**Adjusting the pressure to obtain a target density for Si (P6_3/mmc)**

The aim was to find the pressure at which the density of Si (P6_3/mmc) reached 2.43 g/cm³ within 0.01 g/cm³. This was determined from PBEsol calculations in ABINIT. The grid of settings comprised 0, 2, 4 and 8 GPa only.

The first run, at 0 GPa, gave 2.33 g/cm³.

The run so far had given a value that was too low. The next setting, 2 GPa, was taken on the side indicated because pressure raises the density. It yielded 2.38 g/cm³.

The straight line through the previous two runs crossed the target at about 4.0 GPa. At 4 GPa, the setting nearest to this, the value was 2.42 g/cm³.

This agreed with the target of 2.43 g/cm³ within the tolerance, and no more runs were needed after three runs.

Each calculation reported in this section appears in the table below, in the order in which it was run.

| pressure (GPa) | density (g/cm³) |
|---|---|
| 0 | 2.33 |
| 2 | 2.38 |
| 4 | 2.42 |